This search looks for the biaxial strain in the (010) plane that brings the mean nearest-neighbour distance of VReMo2S8 (Pmm2) to 2.379 Å, with a tolerance of 0.001 Å, using PBE+D3(BJ) calculations run in VASP. The calculations are restricted to the following settings: 0, +1, +2 and +3 %.

The first run, at 0 %, gives 2.367 Å.

With the value too low, the choice of the next setting follows from the fact that stretching a crystal usually moves its atoms apart. Accordingly, +2 % is tried next, and it yields 2.378 Å.

This lies within the tolerance, which completes the search.